We determine at what pressure the minimum direct gap of GaN (zinc blende) comes to 1.624 eV within a tolerance of 0.008 eV. The calculations are carried out with PBE in Quantum ESPRESSO. The setup permits computations at 0, 1.5, 3 and 4.5 GPa, and no further settings are included in the series.

A first calculation at 3 GPa gives a value of 1.678 eV. The result lies above the target. One run alone does not reveal the direction in which to move, so we try 4.5 GPa next and obtain 1.730 eV. Drawing a straight line through the two most recent results, we estimate that the target is reached near 1.4 GPa. We therefore run at 1.5 GPa, the closest available setting, and obtain 1.624 eV. Since this falls inside the tolerance, the search ends, after three runs in total.